Biaxial strain in the (0001) plane as a route to a target strain normal to the plane in WMoN2 (P-6m2)

Which biaxial strain in the (0001) plane gives WMoN2 (P-6m2) a strain normal to the plane of −0.97 %, within 0.10 %, is determined here by calculations with PBE in CP2K. Runs could be performed at -2, -1, +1 and +2 % and at no other settings.

A first calculation at −1 % gives 0.68 %. The value so far was too high. Since a crystal that is stretched in a plane usually gets thinner across it, the next run moved to +1 %, which gave −0.68 %.

Although the last step moved in the right direction, it fell short, and a run further on at +2 % gives −1.33 %. Between +1 % and +2 %, which are neighbours among the available settings, the target of −0.97 % is crossed, yet both results miss the tolerance. Of these, +1 % comes closest at −0.68 %. Linear interpolation places the target near +1.4 %.